### Which of the films with (110) faces that contain oxygen has the desired ionisation energy

The aim of this search is to find which of 10 films with (110) faces that contain oxygen has an ionisation energy of 8.13 eV, within 0.10 eV. The ionisation energy is calculated with r2SCAN in VASP 6.6.1 for one candidate at a time. The following table collects the mean nearest-neighbour distance of every candidate, taken from earlier calculations.

| candidate | crystal structure | film | mean nearest-neighbour distance (Å) |
|---|---|---|---|
| Nb2O5(110) | C2/m | 11.0 Å | 1.8401 |
| Si2N2O(110) | Cmc2_1 | 9.4 Å | 1.6466 |
| Zn3SO2(110) | Cmc2_1 | 10.2 Å | 2.0019 |
| GeO2(110) | I-42d | 9.0 Å | 1.7155 |
| Ba2YNbO6(110) | Fm-3m | 12.0 Å | 2.1562 |
| ZnO(110) | rock salt | 7.6 Å | 2.0610 |
| MgO(110) | zinc blende | 21.2 Å | 1.9524 |
| LiInO2(110) | I4_1/amd | 7.7 Å | 2.0373 |
| Ta2O5(110) | C2/c | 9.1 Å | 1.8881 |
| SiO2(110) | rutile | 8.9 Å | 1.7289 |

Earlier results suggest a useful rule for films with (110) faces that contain oxygen: where the mean nearest-neighbour distance is larger, the ionisation energy is mostly lower. The search followed this rule in choosing candidates.

The first candidate is Zn3SO2(110), and its ionisation energy comes out as 6.60 eV. Since the result lies below the target, the next candidate should have a smaller mean nearest-neighbour distance. This is SiO2(110), with 1.7289 Å, and its calculation gives 8.08 eV. This crystal is therefore the one that was sought, found after two runs.